Calculations with CHGNet 0.3.0, run in the chgnet package, were used to find the biaxial strain in the (001) plane that brings the mean nearest-neighbour distance of La4Ni3O8 (I4/mmm) to 2.1917 Å, allowing a deviation of 0.0020 Å. For this question the available runs cover -1, 0, +1 and +2 % only.

The search begins at 0 %, where the result is 2.1784 Å. Given that stretching a crystal usually moves its atoms apart, a result that is too low calls for a move toward +2 %. The run there gives 2.2083 Å.

A linear estimate from the last two results puts the target near +0.9 %, so the next run is at +1 %, the closest setting available, and gives 2.1931 Å. With this the result falls inside the tolerance, so no further runs are needed.